Search among crystals of the WC type for a given minimum optical phonon frequency

Candidates are 11 crystals of the WC type. Want minimum optical phonon frequency at 103.36 cm⁻¹, within 2.00 cm⁻¹. EAM in LAMMPS 22 Jul 2025, one at a time.

Each candidate already has a calculated volume per atom. The values are below.

| candidate | volume per atom (Å³) |
|---|---|
| CoAg | 14.28 |
| AgPd | 15.77 |
| CoPd | 13.19 |
| NiPd | 13.27 |
| TaCu | 14.31 |
| CoCu | 11.49 |
| NiAg | 14.54 |
| CoPt | 12.69 |
| FePd | 13.31 |
| CuAg | 14.92 |
| AgPt | 15.48 |

Earlier results on crystals of the WC type: as the volume per atom rises, the minimum optical phonon frequency mostly falls. A larger volume per atom usually means a lower minimum optical phonon frequency. This guides which candidate to try. Run 1 is TaCu. Its minimum optical phonon frequency comes out at 74.54 cm⁻¹. Under target, so smaller volume per atom next. Candidate CoPt, volume per atom 12.69 Å³. Result: 123.12 cm⁻¹. Linear estimate: volume per atom near 13.35 Å³. Nearest remaining candidate is FePd, at 13.31 Å³. Got 103.87 cm⁻¹. That matches the target of 103.36 cm⁻¹. This is the crystal we looked for.